This entry tracks the search for the biaxial strain in the plane normal to [001] that brings the minimum direct gap of K2S (antifluorite) to 2.43 eV, within 0.01 eV, using PBEsol calculations in the unnamed code. Keep in mind that results exist only at -3, -2.5, -2, -1.5, -1, -0.5, 0, +0.5, +1, +1.5, +2, +2.5 and +3 %.

The first run, at +3 %, gives 2.40 eV. At the end of the range, the first run gave a value that is too low. That leaves settings on one side only. Next is +1.5 %, which gives 2.49 eV. The last two points, joined by a straight line, hit the target at about +2.50 %. At +2.5 %, the nearest setting on offer, the result is 2.43 eV. This is close enough to the target of 2.43 eV, and the search ends after three runs.